This brief seeks the biaxial strain in the (0001) plane that brings the density of AlIn5As2P4 (P3m1) to 4.70 g/cm³ within 0.01 g/cm³, using MACE-MPA-0 in MACE. The available settings are limited to -3, -2, -1 and 0 %.

A first run at 0 % yields 4.56 g/cm³. Because stretching a crystal usually lowers its density, a value that is too low points towards -1 %. That setting yields 4.63 g/cm³. The straight line through the two most recent runs meets the target at about -2.0 %. At -2 %, the nearest setting, the result is 4.69 g/cm³. This is within the tolerance, so the search ends.